# Locating a prescribed maximum gap near the Fermi level among point defects in crystals that contain hafnium

Of 9 point defects in crystals that contain hafnium, one with a maximum gap near the Fermi level of 3.78 eV, within 0.10 eV, is sought. Each candidate is calculated in turn with PBEsol in GPAW 26.7.0.

The table lists the distance to the site's neighbours of each candidate as obtained in earlier calculations.

| candidate | crystal structure | defect | mean distance to neighbours (Å) |
|---|---|---|---|
| Li2HfPbSe4 | Pmm2 | Bi-doped, cell of 32 atoms | 2.7922 |
| ZrHfTiSe6 | – | Bi-doped, sheet, cell of 36 atoms | 2.8664 |
| ZrHf2TiO8 | Pm | Ta-doped, cell of 24 atoms | 2.0676 |
| Ba2ZrHfO6 | P4/mmm | Ni-doped, cell of 40 atoms | 1.9660 |
| HfSeS | – | I-doped, sheet, cell of 36 atoms | 2.9838 |
| HfO2 | P4_2/nmc | 25% Si, +3% biaxial strain in the (001) plane | 1.7030 |
| Hf3Se2S4 | – | 25% Br, sheet | 2.7806 |
| Zr3HfS8 | Pm | Ta-doped, cell of 24 atoms | 2.5255 |
| Zr3HfO8 | Pmm2 | Y-doped, cell of 24 atoms | 2.2383 |

Among point defects in crystals that contain hafnium, a larger distance to the site's neighbours has mostly gone with a smaller maximum gap near the Fermi level in earlier results. The choice of candidate follows this trend.

First candidate: Ta-doped Zr3HfS8, with a maximum gap near the Fermi level of 0.74 eV.

Too low. Next candidate, smaller in distance to the site's neighbours: HfO2 with 25% Si (1.7030 Å), with 3.80 eV.

3.80 eV for HfO2 with 25% Si is within the tolerance. Search finished after two runs.